### Screening crystals that contain tellurium for a target band gap

The task is to pick out, among 13 crystals that contain tellurium, one with a band gap of 3.565 eV, within 0.100 eV. Each candidate is calculated in turn with GLLB-SC in GPAW 26.7.0. The geometry of each crystal came from an earlier relaxation with PBEsol, a method other than the one used for the values here. The following table gives the known mean atomic mass for every candidate.

| candidate | mean atomic mass (u) |
|---|---|
| Zn3Te2Se (I-4m2) | 88.4 |
| Pb3Te2Se (P-3m1) | 159.3 |
| Zn3Cd2HgTe6 (P3m1) | 115.6 |
| Mg2Cd4Te3S3 (P3m1) | 81.4 |
| Mg3Zn2CdTe6 (Cm) | 90.1 |
| Ge2Bi2Te5 (Cm) | 133.5 |
| Cd4Te3Se (Cc) | 113.9 |
| Cd2TeS (P-4m2) | 96.1 |
| MgTe (P6_422) | 76.0 |
| Mg4CdTe5 (R3m) | 84.8 |
| Sc4Te3Se3 (C2) | 80.0 |
| MgCd2Te3 (P3m1) | 105.3 |
| Rb2TeO3 (C2/m) | 57.8 |

For crystals that contain tellurium, previous calculations show that those with a higher mean atomic mass usually have a smaller band gap, and the search makes use of this trend.

1. The search starts with Cd4Te3Se, which gives 1.269 eV.
2. Since the value is below the target, the search moves to a crystal with a lower mean atomic mass, namely MgTe (76.0 u), which gives 3.526 eV.

This result is close enough to the target of 3.565 eV, which makes this crystal the one sought.